Locating a chosen maximum zone-centre phonon frequency without LO shift among crystals that contain indium

Calculations with PET-MAD-S 1.6+D3(BJ), carried out in UPET 0.3.1 for one candidate after another, are used to find which of 8 crystals that contain indium has a maximum zone-centre phonon frequency without LO shift of 416.4 cm⁻¹ within 20.0 cm⁻¹. Earlier calculations give the bulk modulus of each candidate, as listed in the following table.

```
candidate,structure,bulk modulus (GPa)
AlIn2As2P,Cm,65.36
Al2InAs3,I-4m2,65.65
YAlInN3,P3m1,201.02
In8Te2Se3S3,Pm,27.27
Al3GaIn2N6,Cm,185.88
In4TeSe2S,P3m1,28.59
ScInN2,R-3m,200.60
LiIn3P2Te2,P-4m2,42.16
```

Previous results for crystals that contain indium indicate that a higher bulk modulus mostly comes with a higher maximum zone-centre phonon frequency without LO shift. Candidates are chosen with this in mind.

A first calculation, for LiIn3P2Te2, yields a maximum zone-centre phonon frequency without LO shift of 363.0 cm⁻¹. This is too low, so a crystal with a higher bulk modulus comes next: AlIn2As2P, with 65.36 GPa. It gives 411.4 cm⁻¹. The crystal sought is therefore this one, found within the tolerance of the target after two runs.